We want to find the strain along [1-100] under uniaxial stress at which the volume per atom of LaAlO3 (R-3c) reaches 11.22 Å³, within 0.01 Å³. To answer this, we run calculations with MACE-MPA-0 in MACE 0.3.16. Our runs are limited to the settings 0, +0.8, +1.6 and +2.4 %.

The search starts at +1.6 %, where the result is 11.26 Å³.

So far the result is too high. We know that stretching a crystal usually gives it more volume. This points to +0.8 %, which yields 11.22 Å³. Since the value is within the tolerance, the search ends.